The task is to find, among 10 crystals of space group C222, a crystal with a density of 6.1 g/cm³ within 0.1 g/cm³. We use LDA in VASP and treat the candidates one by one.

The table below gives the known mean atomic mass of each candidate.

```
candidate,mean atomic mass (u)
HfTi3O8,37.5
Zr2HfTiO8,44.7
NbSi4Ge6Sn,63.3
Ta4Al11Ru,70.1
NiAuSn8,120.5
NbW2Si6,69.9
ZrHfSi2O8,37.8
Mg3Cu5,48.8
Al8Cu3Ru,42.3
Mg3CuAg4,71.0
```

The choice of candidates draws on earlier results for crystals of space group C222: within this group, a higher density mostly accompanies a higher mean atomic mass. A first calculation, for ZrHfSi2O8, returns 5.7 g/cm³. The value lies below the target. We therefore choose Zr2HfTiO8, with a higher mean atomic mass of 44.7 u, and obtain 5.7 g/cm³. We are below the target and move to Mg3Cu5, whose mean atomic mass of 48.8 u is higher. This gives 6.1 g/cm³. The result meets the target of 6.1 g/cm³, so this crystal is the one sought.